Using GPAW 26.7.0 with GLLB-SC, effective hole mass is calculated candidate by candidate to find which of 13 crystals that contain phosphorus reaches 0.812 mₑ within 0.060 mₑ. All structures had previously been relaxed at the PBEsol level. Previously calculated values of the minimum direct gap for all candidates are collected in the table that follows.

| candidate | structure | minimum direct gap (eV) |
|---|---|---|
| Al3GaAsP3 | Cm | 2.8 |
| Ca2PCl | R-3m | 3.4 |
| GaB2PN2 | P3m1 | 1.1 |
| Al4Sb3P | P-43m | 1.7 |
| LiZnPO4 | I-4 | 8.2 |
| CuPN2 | I-42d | 4.1 |
| AlP | zinc blende | 4.7 |
| ZnGeP2 | I-42d | 2.2 |
| AlGa2P3 | P3m1 | 3.1 |
| ZnSiP2 | I-42d | 2.2 |
| Al3Ga2InP6 | Pm | 2.6 |
| CaCd2P2 | P-3m1 | 1.9 |
| Ga3SbAsP | Imm2 | 0.7 |

Earlier results for crystals that contain phosphorus indicate that those with a larger minimum direct gap mostly have a larger effective hole mass, which is used to guide the search.

The calculation for AlGa2P3 comes first and returns 0.283 mₑ. Next is CuPN2, whose minimum direct gap of 4.1 eV is larger. Its result is 1.645 mₑ. A straight line through the last two results puts the target at a minimum direct gap of about 3.5 eV. Closest among those left is Ca2PCl (3.4 eV), which gives 0.847 mₑ. With this, the crystal sought is found after three runs.